# Which of the crystals of four elements has the wanted band gap

I want to find which of 10 crystals of four elements has a band gap of 3.7 eV, within 0.1 eV. I calculate the band gap one candidate at a time with PBE0@PBE in GPAW 26.7.0. Before these calculations I relaxed the structures with PBE.

The mean atomic mass is already known for every candidate and is listed below.

```
candidate  structure  mean atomic mass (u)
ZrPbSeO2        P4mm                    82
Ca2SiCO6         R32                    22
KLiTa2O6        Pmm2                    50
BaSn2PbO6     P4/mmm                    68
Cs4HBr2F        Cmmm                    89
BaHfAl2O6        R32                    47
Hf2SiGeO8         Cm                    49
HfSiN2O           Cm                    50
RbLiTa2O6       Amm2                    55
NaCNO            R3m                    16
```

Among crystals of four elements, a higher mean atomic mass has mostly gone with a smaller band gap in earlier results, so I let that guide which candidate to try. Starting with BaHfAl2O6, I obtain a band gap of 5.6 eV. To bring the value down I go to a higher mean atomic mass: ZrPbSeO2 at 82 u gives 3.7 eV. So this is the one, found after two runs.